At which strain along [001] under uniaxial stress does the mean nearest-neighbour distance of KZnF3 (cubic perovskite) reach 2.2175 Å, within 0.0010 Å? This was determined with PBE calculations in GPAW. Only the settings -2.25, -1.5, -0.75 and 0 % were accessible in the calculations.

Starting at −0.75 %, the calculation yields 2.2266 Å.

So far the result is too high, and stretching a crystal usually moves its atoms apart. The search therefore moves to −2.25 %, where the value is 2.2149 Å.

Somewhere between −2.25 % and −0.75 % the target must be reached, and a run at −1.5 % gives 2.2207 Å.

The settings −2.25 % and −1.5 % are neighbours among those available, and the target of 2.2175 Å lies between their results. Neither result is within the tolerance, however. The closer of the two is −2.25 %, with 2.2149 Å, and a straight line between the two results reaches 2.2175 Å at about −1.91 %.